# Finding a crystal with a wanted maximum zone-centre phonon frequency without LO shift among crystals of three elements

Among 8 crystals of three elements, we want one with a maximum zone-centre phonon frequency without LO shift of 278 cm⁻¹, accepting a deviation of up to 10 cm⁻¹. The candidates are run one by one with PET-OMat-S in UPET.

The candidates and their known mean atomic mass are listed in the table.

| candidate | structure | mean atomic mass (u) |
|---|---|---|
| Ni3PtGe4 | Pm | 82.7 |
| In8As3N5 | Pm | 75.8 |
| TiCrC2 | P4/mmm | 31.0 |
| Mn2TeS | Cm | 67.4 |
| Cu2AgSn | Amm2 | 88.4 |
| KGeI3 | cubic perovskite | 98.5 |
| Ti6Sn2B | P-62m | 59.5 |
| Mn2Fe3Co | P3m1 | 56.1 |

For crystals of three elements, previous results suggest that the mean atomic mass and the maximum zone-centre phonon frequency without LO shift tend to move in opposite directions: a higher mean atomic mass mostly means a lower maximum zone-centre phonon frequency without LO shift. The search makes use of this.

The first candidate is Mn2TeS, and its maximum zone-centre phonon frequency without LO shift comes out as 265 cm⁻¹. That is too low, so the next candidate should have a lower mean atomic mass. We chose Mn2Fe3Co, whose mean atomic mass is 56.1 u, and it gives 281 cm⁻¹. The result lies close enough to 278 cm⁻¹, which makes this crystal the one we wanted. The search ended after two runs.